# Tuning the band gap of InP (zinc blende) by changing the biaxial strain in the (111) plane

Suppose we need the band gap of InP (zinc blende) to be 0.419 eV, to within 0.020 eV. At which biaxial strain in the (111) plane does that happen? Calculations with PBEsol in FLEUR MaX-R8.1 can tell us. For this question, the allowed settings are -1, 0, +1 and +2 %. A run at any other setting is not possible.

Starting at −1 %, the result is 0.596 eV.

Because we started at an extreme setting and the result was too high, there is only one direction left to go. Next comes +1 %, which gives 0.423 eV. Here the result matches the target of 0.419 eV within the tolerance, and the search ends.